The question is at which pressure the lattice parameter c of GeSb2Se4 (I-4m2) reaches 11.2017 Å, within 0.0060 Å. Calculations with PBE in GPAW 26.7.0 answer it. Runs are available only at the following settings: 0, 0.5, 1 and 1.5 GPa.

The first run, at 0.5 GPa, gives 11.2853 Å. It is known that pressure usually shortens the lattice parameters. The value reached so far is too high. The next run therefore uses 1 GPa. Its result is 11.2442 Å. A straight line through the two latest points reaches the target at roughly 1.52 GPa. The setting 1.5 GPa comes closest. The run there gives 11.2040 Å. The tolerance is met. The search is complete after three runs.